The task here is to find the pressure at which the volume per atom of Sr2CaF6 (Immm) comes to 13.606 Å³, within 0.100 Å³. We answer it by calculation with PBEsol in the unnamed plane-wave code. Only a discrete set of settings can be examined here, namely 0, 5, 10 and 15 GPa.

Starting at 0 GPa, we find 15.015 Å³.

It helps here to recall that pressure lowers the volume per atom. The value obtained so far is too high, so the next run uses 10 GPa, on the side this indicates, and yields 13.550 Å³. That is within the tolerance, and the search stops here.